Finding the share of P replaced by As that gives AlGa2P3 (Cc) the band gap we want

This example shows how to search for the share of P replaced by As that brings the band gap of AlGa2P3 (Cc) to 1.372 eV, within 0.030 eV. Each run is an MS2 calculation in GPAW. A separate method, r2SCAN, was used to relax the crystal structures before these calculations were run. Each calculation has to use one of the settings listed here: 0, 16.7, 50, 83.3 and 100 %.

Our first calculation is at 83.3 %. The result is 1.502 eV.

The value is too high, but with only one run we do not yet know which direction to take. A second run at 16.7 % gives 1.901 eV.

That was the wrong direction, so the next run is at 100 %, on the opposite side. The result is 1.391 eV.

This is near enough to 1.372 eV, so we stop after three runs.